**Selection of a crystal from crystals of space group C2/m that contain oxygen by its effective electron mass**

Which of 10 crystals of space group C2/m that contain oxygen has an effective electron mass of 0.490 mₑ, within 0.030 mₑ? The effective electron mass is calculated for one candidate at a time, with LDA in VASP 6.6.1.

Values of the band gap from earlier calculations are given below for all candidates.

```
candidate,band gap (eV)
Ba4HfSnO8,3.317
LiTaO3,3.981
Li3Hg2SbO6,0.657
Ba2YTaO6,3.555
AlGaO3,3.358
La2LuAlO6,3.732
Ga3InCu4O8,0.939
TiO2,2.808
Sr2ZrHfS4O2,0.765
ZrHf3O8,3.702
```

A trend known from earlier results for crystals of space group C2/m that contain oxygen was used: a larger band gap mostly goes with a larger effective electron mass. The first candidate is Li3Hg2SbO6, and its effective electron mass comes out as 0.311 mₑ. With the result too low, Ga3InCu4O8 is taken next, as its band gap of 0.939 eV is larger. It gives 0.484 mₑ. The target 0.490 mₑ is thereby met, so this crystal was taken as the one looked for.